# Screening films with (001) faces by ionisation energy

The search covers 11 films with (001) faces. The goal is an ionisation energy of 4.8 eV within 0.1 eV, calculated for each candidate in turn with AM05 in SIESTA. The crystal structures were relaxed with PBEsol before these calculations.

The following table shows, for each candidate, the band gap that earlier calculations report.

| candidate | crystal structure | film | band gap (eV) |
|---|---|---|---|
| HfO2(001) | P2_1/c | 5.2 Å | 4.29 |
| Si3Ge2(001) | C2/m | 16.0 Å, H-capped | 0.97 |
| ZrTiO4(001) | C2/m | 6.5 Å | 3.54 |
| ZrGeO4(001) | – | 10 Å, O at the surface | 3.74 |
| BiSeCl(001) | Pnma | 11.2 Å | 1.72 |
| GeSnO4(001) | P-42_1m | 6.1 Å | 1.25 |
| ZrS2(001) | P2_1/c | 12.4 Å | 0.96 |
| SiGe(001) | C2/m | 13.4 Å, H-capped | 0.99 |
| ZrGeSeO3(001) | – | 10 Å, Se at the surface | 0.30 |
| ZrGeSO3(001) | – | 10 Å, S at the surface | 1.06 |
| TaNO(001) | P2_1/c | 5.1 Å | 1.91 |

Among films with (001) faces, those with a larger band gap mostly have a higher ionisation energy in earlier results, and this guides our choice.

You start with HfO2(001), which gives 6.9 eV. Since the value exceeds the target, TaNO(001) comes next, with a smaller band gap of 1.91 eV. It gives 6.6 eV. The result lies above the target. You move to a smaller band gap and pick ZrGeSeO3(001) (0.30 eV), which yields 4.7 eV. That matches the target of 4.8 eV, and the search ends after three runs.